**Finding the biaxial strain in the (0001) plane that gives Co (hcp) the density we want**

At what biaxial strain in the (0001) plane does the density of Co (hcp) reach 9.014 g/cm³, to within 0.020 g/cm³? In this example we answer that question with PBEsol calculations in VASP. We are limited to a fixed set of settings here, namely 0, +1.2, +2.4 and +3.6 %, so no other values can be chosen.

Our first calculation is at 0 %. The result is 9.472 g/cm³. So far the value is too high. Since stretching a crystal usually lowers its density, the next setting to try is +1.2 %, which gives 9.310 g/cm³.

A straight line through the last two runs reaches the target at about +3.4 %. The nearest setting available is +3.6 %, which gives 9.003 g/cm³. That falls within the tolerance, and the search is complete.